# Crystals of four elements with a target effective electron mass: a computational search

To identify which of 15 crystals of four elements has an effective electron mass of 0.633 mₑ within 0.050 mₑ, we compute the effective electron mass of individual candidates sequentially with optB88-vdW in SIESTA. All calculations were performed on structures previously relaxed at the PBE level.

The minimum direct gap of each candidate, known from earlier calculations, is listed below.

```
candidate	minimum direct gap (eV)
Zr2HfSiO8 (Cmmm)	2.410
KPb2IO6 (Fm-3m)	2.168
ZrSiN2O (Cc)	3.236
HfSiN2O (Cc)	3.705
WMoPb2O8 (I-4)	3.022
Ga2InBN4 (Pm)	1.296
LiPb2IO6 (Fm-3m)	2.034
Sc2AlGaO6 (Cm)	2.763
La2ScAlO6 (P4/mmm)	2.990
BaSrTi2O6 (R3m)	2.364
Ba3HfTi2O9 (P4/mmm)	1.928
NaYZr2O6 (Fm-3m)	2.396
Zr2SiGeO8 (Cmmm)	1.125
La2LuAlO6 (P4/mmm)	1.355
MgZnW2O8 (P2)	3.036
```

Earlier results for crystals of four elements show that those with a larger minimum direct gap mostly also have a larger effective electron mass. This tendency guides the choice of candidates.

For the first candidate, Ga2InBN4, the calculation yields 0.181 mₑ. The result being too low, the search proceeds to Ba3HfTi2O9, whose minimum direct gap of 1.928 eV is larger. It returns 0.667 mₑ. Its result meets the target of 0.633 mₑ, so this is the crystal that was looked for.